Choosing the pressure that gives Ti (bcc) a wanted volume per atom

The question is at which pressure the volume per atom of Ti (bcc) reaches 14.92 Å³, within 0.10 Å³. Calculations with PBE in Quantum ESPRESSO answer it. The available settings are limited to 0, 5, 10 and 20 GPa.

A first calculation at 0 GPa yields 17.24 Å³. The last value was too high. It is known that pressure lowers the volume per atom. We therefore try 5 GPa. With this setting the result is 16.51 Å³.

The last two runs define a straight line. That line meets the target at about 15.9 GPa. The next run is at the nearest available setting, 20 GPa, and gives 14.87 Å³. The result lies within the tolerance. The search took three runs in total.

The following table collects every run described so far. The rows follow the order of the calculations.

```
pressure (GPa)  volume per atom (Å³)
0                              17.24
5                              16.51
20                             14.87
```